Here we have 9 crystals of space group R-3m that contain carbon, and we want the one whose minimum optical phonon frequency is 189.3 cm⁻¹, give or take 3.0 cm⁻¹. The minimum optical phonon frequency of each candidate gets calculated with PBEsol in the unnamed code, one after the other. For every candidate, we already know the mean atomic mass, listed here:

```
candidate  mean atomic mass (u)
ZrVC2                     41.55
YNbC2                     51.46
V2AlC                     35.22
TiVC2                     30.71
HfTa4C5                   96.23
Hf2GaC                   109.68
Y2C                       63.27
Nb2C                      65.94
TiCrC2                    30.97
```

Because earlier results for crystals of space group R-3m that contain carbon show a higher mean atomic mass mostly paired with a lower minimum optical phonon frequency, the mean atomic mass guides which candidate to try. The first candidate is Y2C, and it gives 134.9 cm⁻¹. The result lies below the target. The next candidate therefore has a lower mean atomic mass, namely TiVC2 at 30.71 u, and gives 236.6 cm⁻¹. A linear estimate from the last two results suggests a mean atomic mass of roughly 45.85 u. The nearest remaining candidate is ZrVC2, with 41.55 u, and it gives 189.8 cm⁻¹. Here we have it: this crystal is the one we wanted.